This search goes through 12 crystals of space group Cm that contain silicon looking for a minimum optical phonon frequency of 86 cm⁻¹ (tolerance 3 cm⁻¹). Each candidate is calculated on its own, using PET-OMat-S in UPET.

Earlier calculations give the bulk modulus for all candidates, collected in this table.

| candidate | bulk modulus (GPa) |
|---|---|
| Si4Ge7Sn | 61.7 |
| VW3Si7Ge | 196.4 |
| VW4Si7Ge3 | 190.9 |
| Si5SnC4 | 107.7 |
| Si7Ge5 | 73.1 |
| Si8GeSn3 | 54.3 |
| TaW3Si7Ge | 199.7 |
| Si4Ge5Pb | 60.9 |
| Si9Sn | 78.5 |
| NbW3Si7Ge | 196.5 |
| NiIr2RuSi8 | 167.7 |
| SiSn11 | 36.1 |

Among crystals of space group Cm that contain silicon, a higher bulk modulus mostly goes with a higher minimum optical phonon frequency in earlier results. We use that to guide the choice.

1. First candidate: VW3Si7Ge, with a minimum optical phonon frequency of 98 cm⁻¹.
2. Too high, so we chose NiIr2RuSi8, with a lower bulk modulus of 167.7 GPa. It gives 73 cm⁻¹.
3. Drawing a straight line through the two latest points suggests a bulk modulus near 182.6 GPa. So next is VW4Si7Ge3 (190.9 GPa): 96 cm⁻¹.

Search closed after three runs without a hit. Going by the results so far and the rule we used to steer the search, the crystal we want should have a bulk modulus between 167.7 GPa and 190.9 GPa, but none of the remaining candidates falls in that window. The closest was VW4Si7Ge3, at 96 cm⁻¹.